For Ti (P6/mmm), I searched for the strain along [0001] under uniaxial stress that gives a uniaxial stress of -4.4 GPa within 0.4 GPa, using HSE06 in the unnamed plane-wave code. There are no runs outside -1.5, -0.75, +0.75 and +1.5 %, so intermediate settings cannot be checked.

I began at -0.75 % and got -2.3 GPa.

The value so far is too high. Since more stretching needs more tensile stress, the next setting to try is -1.5 %, which gives -4.7 GPa. The target was -4.4 GPa, and this result is within the tolerance, which ends the search.